### Choice of the biaxial strain in the (001) plane for a given mean nearest-neighbour distance of Pd2Pt2Si3Ge (Pm)

This section finds the biaxial strain in the (001) plane that gives Pd2Pt2Si3Ge (Pm) a mean nearest-neighbour distance of 2.4685 Å. The tolerance is 0.0008 Å. PBE calculations in CP2K are used. The available settings are -2, -1, 0, +1 and +2 %. No other settings can be run.

We start at 0 %. The result is 2.4621 Å. The value so far is too low. Since stretching a crystal usually moves its atoms apart, the next setting is +1 %. It gives 2.4667 Å. We go further in the same direction, to +2 %. The result is 2.4709 Å. +1 % and +2 % are neighbours, and the target of 2.4685 Å falls between their results. Neither is within the tolerance. No setting meets the target. The nearest result is 2.4667 Å, from +1 %. Linear interpolation puts the target at about +1.4 %.